The aim here is to find at which biaxial strain in the (0001) plane the mean nearest-neighbour distance of HfSnS4 (P-3m1) comes to 2.5673 Å, within 0.0020 Å. I answer this with PBE+D3(BJ) calculations in the unnamed plane-wave code. Calculations can be carried out only at the following settings: -1.2, 0, +1.2 and +2.4 %.

I started the search at 0 %, which gave 2.5607 Å. Given that stretching a crystal usually moves its atoms apart, and that the value so far was too low, the appropriate next setting was +2.4 %. At this setting I found 2.5822 Å. The last two runs, joined by a straight line, point to about +0.7 %. At +1.2 %, the closest available setting, I obtained 2.5714 Å. No available setting reached the target. The neighbouring settings 0 % and +1.2 % gave results on either side of 2.5673 Å, but neither fell within the tolerance. The closer of the two was +1.2 %, with 2.5714 Å, and a linear interpolation between them places the target at about +0.7 %.